Which of 11 crystals that contain indium has a band gap of 1.7 eV, give or take 0.1 eV? To answer this, we calculate the band gap of one candidate after another, using MS2 in VASP 6.6.1. The following table shows the volume per atom for each candidate, as obtained in earlier calculations.

```
candidate    structure  volume per atom (Å³)
Y2GaInN4         I-4m2                 13.01
GaInP2           P-4m2                 22.75
LiIn2Pt        Heusler                 17.12
GaIn7As8          Pmm2                 27.61
YAlInN3           C2/m                 12.07
Al3InSb4         P-43m                 30.58
In2SbAs             Cm                 31.39
Y2GaInO6         P-6m2                 13.27
In3Ni2           P-3m1                 17.26
InP           wurtzite                 25.73
InP        zinc blende                 25.73
```

Since earlier results for crystals that contain indium show that those with a larger volume per atom mostly have a smaller band gap, we let the volume per atom guide our choice.

Our first choice is InP (wurtzite). Its band gap is 1.1 eV. Because the value is below the target, we look for a smaller volume per atom and take GaInP2 (22.75 Å³). Its result is 1.5 eV. Since we are below the target, the next candidate should have a smaller volume per atom. We choose In3Ni2, whose volume per atom is 17.26 Å³, and get 0.0 eV. Contrary to the rule of thumb, In3Ni2 takes us further from the target. Clearly the volume per atom does not decide everything, and the search goes on. Because the value is below the target, we look for a smaller volume per atom and take YAlInN3 (12.07 Å³). Its result is 1.7 eV. This matches the target of 1.7 eV, so the search stops after four runs.